Goal: find, among 12 crystals that contain indium, a crystal whose band gap is 0.92 eV give or take 0.05 eV. Method: LDA, code: unnamed code, one crystal per run.

We have the mean atomic mass for all candidates in hand. Here it is.

| candidate | structure | mean atomic mass (u) |
|---|---|---|
| In2Se3 | P6_1 | 93.3 |
| AgInTe2 | chalcopyrite | 119.5 |
| In2CdO4 | spinel | 58.0 |
| In2Ni3S2 | R-3m | 67.1 |
| InP | rock salt | 72.9 |
| Al3InN4 | Cm | 31.5 |
| In2O3 | Ia-3 | 55.5 |
| InGaP2 | R3m | 61.6 |
| In2O3 | corundum | 55.5 |
| In2O | P-3m1 | 81.9 |
| In2S3 | I4_1/amd | 65.2 |
| InS | Pnnm | 73.4 |

To pick candidates we lean on earlier results for crystals that contain indium: those with a higher mean atomic mass mostly have a smaller band gap.

The first candidate is In2O3 (corundum). Its band gap comes out as 1.29 eV. That is too high, so next we take a crystal with a higher mean atomic mass: In2S3, whose mean atomic mass is 65.2 u. It gives 0.93 eV. This is close enough to the target of 0.92 eV, and the search ends with this crystal after two runs.